Selecting among crystals of space group Pm by formation energy

The question is which of 13 crystals of space group Pm has a formation energy of -0.4726 eV/atom, within 0.0500 eV/atom. The formation energy is calculated for one candidate at a time, with PBE+D3(BJ) in VASP.

The table below gives the volume per atom for each candidate. These values come from earlier calculations.

```
candidate,volume per atom (Å³)
Sn4Te2Se3S3,25.782
ZrHfSeS3,22.397
TaMoS4,17.768
In2Sb2Te5Se,29.950
Cd3HgTe4,34.789
HfPtSe2S2,20.948
HfTiBrN2Cl,18.748
W4Te3S5,19.970
Nb4Te7Se,24.849
Ti2W2SeS7,18.148
Ga3InSe4,25.563
W3MoTe8,24.667
NbWMo2Te8,24.434
```

For crystals of space group Pm, earlier results link volume per atom and formation energy. When the volume per atom is larger, the formation energy is mostly higher as well. This guides the search.

We start with HfTiBrN2Cl. The calculation gives -1.7204 eV/atom. Since the result is too low, the next candidate has a larger volume per atom. It is In2Sb2Te5Se, whose volume per atom is 29.950 Å³. The calculation gives -0.2211 eV/atom. The value lies above the target. So the next candidate should have a smaller volume per atom. We take Ga3InSe4, whose volume per atom is 25.563 Å³. The result is -0.5223 eV/atom. The result lies within the tolerance. So this is the crystal sought.